Target: a density of 4.232 g/cm³ for Al5Mo (P6_322), to within 0.005 g/cm³, by varying the strain along [0001] under uniaxial stress. Calculations were done with r2SCAN in VASP. Calculations can only be run at the following settings: -2, -1, 0, +1 and +2 %.

At -1 % the result is 4.257 g/cm³. Stretching a crystal usually lowers its density, as is well established. With the value too high, the search moves to +1 % and obtains 4.204 g/cm³.

The last two points, joined by a straight line, meet the target at about -0.1 %. We used 0 %, the nearest setting, which gives 4.231 g/cm³. This is close enough to 4.232 g/cm³, and the search ends after three runs.